**Candidates among crystals that contain sodium for a set band gap**

The search covers 13 crystals that contain sodium. The goal is a band gap within 0.10 eV of 0.66 eV, computed with LDA in FLEUR for one candidate after another. All structures were taken from an earlier relaxation with PBEsol. The following table gives the mean atomic mass, already known, for each candidate.

| candidate | structure | mean atomic mass (u) |
|---|---|---|
| K2NaScF6 | Fm-3m | 26.0 |
| KNaMg2As2 | P4mm | 43.4 |
| NaLaS2 | R-3m | 56.5 |
| KNa3H4 | Pm-3m | 14.0 |
| NaPb3 | Cu3Au type | 161.1 |
| NaLaSO | P4/nmm | 52.5 |
| NaCuTe | P4/nmm | 71.4 |
| KNa3I4 | Pm-3m | 77.0 |
| NaScTe2 | I4/mcm | 80.8 |
| Na2Cd3Se4 | P-43m | 77.7 |
| NaH | rock salt | 12.0 |
| NaHgH3 | cubic perovskite | 45.3 |
| NaTi2BiO6 | Fm-3m | 42.4 |

Among crystals that contain sodium, a higher mean atomic mass has mostly gone with a smaller band gap in earlier results, and the search uses this.

We begin with NaTi2BiO6. Its band gap comes out as 1.48 eV. Since the value exceeds the target, we pick NaLaS2, with a higher mean atomic mass of 56.5 u. Its result is 2.41 eV. NaLaS2 goes against the rule of thumb, since its result lies further from the target. The mean atomic mass alone does not decide the outcome. To bring the value down, the next choice has a higher mean atomic mass: NaScTe2, with 80.8 u, giving 0.62 eV. The result meets the target, so this crystal ends the search.